Which pressure brings ZrHf3O8 (Cmmm) to the wanted lattice parameter c

At which pressure does ZrHf3O8 (Cmmm) reach a lattice parameter c of 3.5261 Å, within 0.0040 Å? I worked this out with PBEsol calculations in VASP. Runs are possible at 0, 5, 10 and 15 GPa and at no setting in between.

At 0 GPa, the first result was 3.5579 Å.

With the current value too high, and given that pressure usually shortens the lattice parameters, the sensible next step was 10 GPa. It produced 3.5171 Å.

With the target between the values at 0 GPa and 10 GPa, the next setting was 5 GPa, which gave 3.5368 Å.

Neither of the adjacent settings 5 GPa and 10 GPa gets within the tolerance, although 3.5261 Å lies between what they give. The best of them is 10 GPa, with 3.5171 Å. By linear interpolation the target would be reached at about 7.7 GPa, which is not one of the available settings.